We looked for the pressure at which the density of ZrTiSe4 (P-4m2) comes to 5.75 g/cm³, allowing a tolerance of 0.01 g/cm³. Each run used PBEsol in Quantum ESPRESSO. Bear in mind that we can only look at 0, 1.5, 3 and 4.5 GPa, since those are the settings for which runs can be done here.

A first calculation at 3 GPa yields 5.93 g/cm³.
The value so far is too high. Since pressure raises the density, the next setting to try is 0 GPa, which gives 5.74 g/cm³.
That is close enough to the target of 5.75 g/cm³, and the search ends.